## Required pressure for a given lattice parameter c of CsO (Immm)

I want to know at what pressure the lattice parameter c of CsO (Immm) comes to 7.64 Å, within 0.01 Å, and I determine this from PBE calculations run in VASP 6.6.1. My runs are limited to 0, 1, 2 and 4 GPa.

Starting point: 2 GPa, with a result of 7.48 Å. Status: the value is too low. From physics, pressure usually shortens the lattice parameters. I therefore ran 1 GPa next, which returned 7.55 Å.

The straight line through the last two results meets the target at about -0.3 GPa. At 0 GPa, the closest setting, the result is 7.65 Å. That meets the target within tolerance. I ended the search after three runs.

Below is a summary of each run mentioned so far, kept in the order they were made.

```
pressure (GPa)  c (Å)
2                7.48
1                7.55
0                7.65
```